### Adjusting the lattice parameter a of Na2ScBiSb (P4/nmm) by varying the pressure

This section shows how the pressure needed for a lattice parameter a of 4.2297 Å in Na2ScBiSb (P4/nmm) can be found by calculation. We accept a deviation of 0.0030 Å and use PET-OMAD-S in UPET 0.3.1. It should be kept in mind that runs are possible at 0, 0.5, 1, 1.5 and 2 GPa and at no other settings.

A first calculation is made at 1.5 GPa. The result is 4.1881 Å. The current value is too low. From physics we expect the following: pressure usually shortens the lattice parameters. Following this, we continue with 1 GPa and obtain 4.2013 Å. A straight line through the last two results reaches the target at about -0.08 GPa. The nearest available setting is 0 GPa, which gives 4.2310 Å. This is within the tolerance of the target, so the search ends here after three runs.